**Searching crystals that contain zinc for a target Young's modulus**

The aim is to identify one of 12 crystals that contain zinc with a Young's modulus of 106.23 GPa, accurate to 3.00 GPa, and PET-OMat-S calculations in UPET are carried out candidate by candidate.

The table below lists the volume per atom of each candidate, taken from earlier calculations.

<table>
<tr><th>candidate</th><th>volume per atom (Å³)</th></tr>
<tr><td>ZnCd3Te2Se2 (Cm)</td><td>31.2</td></tr>
<tr><td>Mg2Zn5CdS8 (R3m)</td><td>21.6</td></tr>
<tr><td>ZnCdW2Se8 (P2)</td><td>23.1</td></tr>
<tr><td>ZnAl2FeNi2 (Pm)</td><td>11.9</td></tr>
<tr><td>ZnSe (zinc blende)</td><td>23.6</td></tr>
<tr><td>MnZnCo4S8 (F-43m)</td><td>16.0</td></tr>
<tr><td>ZnCdHgS3 (P3m1)</td><td>24.4</td></tr>
<tr><td>ZnCdHg2Te4 (I-42m)</td><td>34.8</td></tr>
<tr><td>Zn2CuAuGe2 (R3m)</td><td>17.8</td></tr>
<tr><td>Mg2Zn2Te2SeS (Pm)</td><td>27.4</td></tr>
<tr><td>Ba3Sr3Zn2N6 (P-6)</td><td>21.4</td></tr>
<tr><td>ZnCdCu2O4 (Cm)</td><td>13.1</td></tr>
</table>

Since earlier results for crystals that contain zinc show that those with a larger volume per atom mostly have a lower Young's modulus, the volume per atom of each candidate offered a guide to where its Young's modulus would lie.

1. The search starts with Ba3Sr3Zn2N6, for which the calculation gives 69.88 GPa.
2. Too low a result leads next to MnZnCo4S8, whose volume per atom of 16.0 Å³ is smaller, and the calculation gives 106.15 GPa.

The crystal thus satisfies the requirement, and the search concluded after two runs.